**Matching a wanted elastic constant C11 among crystals that contain cadmium**

Which of 14 crystals that contain cadmium has an elastic constant C11 of 139.54 GPa, within 6.00 GPa? We calculate the elastic constant C11 of one candidate at a time with PET-OMat-S in UPET 0.3.1. Earlier calculations already give the mean nearest-neighbour distance of each candidate, listed below.

| candidate | structure | mean nearest-neighbour distance (Å) |
|---|---|---|
| Cd5Hg3Se4S4 | R3m | 2.62 |
| Zn3Cd2TeS4 | R3m | 2.45 |
| ZnCdO2 | P4/mmm | 2.29 |
| AlInCdO4 | R3m | 2.02 |
| Cd4SnSe3S2 | R-3m | 2.83 |
| ZnCd4TeS4 | I-4m2 | 2.55 |
| CdCo3O4 | P3m1 | 2.01 |
| Cd5TeSe2S2 | I-4m2 | 2.66 |
| ZnCd3Te4 | P3m1 | 2.80 |
| LiCdCu6 | P4/mmm | 2.57 |
| CdNi2Au2Ge | P-6m2 | 2.61 |
| CdSnSeS | R-3m | 2.86 |
| Mg4Zn3CdTe8 | R3m | 2.73 |
| ZnCd2CuO4 | P3m1 | 2.07 |

For crystals that contain cadmium, earlier results link the two properties in opposite directions: where the mean nearest-neighbour distance is larger, the elastic constant C11 is mostly lower. That pattern steers the search.

ZnCd2CuO4 goes first, with an elastic constant C11 of 126.58 GPa.

Since the value lies below the target, we choose CdCo3O4 for its smaller mean nearest-neighbour distance, 2.01 Å. Its result is 140.31 GPa.

That matches the target of 139.54 GPa, and the search ends after two runs.